The minimum direct gap across crystals that contain germanium and the search for a target value

The question: which of 9 crystals that contain germanium has a minimum direct gap of 0.73 eV, within 0.09 eV? The minimum direct gap is calculated with AM05 in VASP, one candidate at a time. The atomic positions and cells had already been relaxed with PBEsol.

We already know the mean atomic mass of every candidate. It is listed below:

```
candidate         mean atomic mass (u)
SiGe3 (R3m)                      61.49
SiGeO4 (I4_1md)                  27.45
HfSi2GeO8 (Imm2)                 36.27
GeSiC2 (R3m)                     31.18
Si5GeN8 (R-3m)                   23.22
Ge3N2O3 (Cmc2_1)                 36.74
Si4Ge (C2)                       36.99
MgZnGeO4 (Imma)                  32.33
Ge6TeSe3S2 (P1)                  72.03
```

For crystals that contain germanium, mean atomic mass and minimum direct gap tend to move in opposite directions. A higher mean atomic mass mostly means a smaller minimum direct gap. This trend steers the search.

1. Starting with MgZnGeO4, we obtain 2.00 eV.
2. Too high. The next choice is SiGe3, whose mean atomic mass is higher, at 61.49 u. Its result is 0.35 eV.
3. We are below the target. We pick a crystal with a lower mean atomic mass. That is Si4Ge, with 36.99 u, and it gives 1.17 eV.

The search ends here without a match. From the results so far and the rule that guided the search, the wanted crystal should have a mean atomic mass between 36.99 u and 61.49 u. None of the untried candidates has a mean atomic mass in that range. The closest result was that of SiGe3, at 0.35 eV.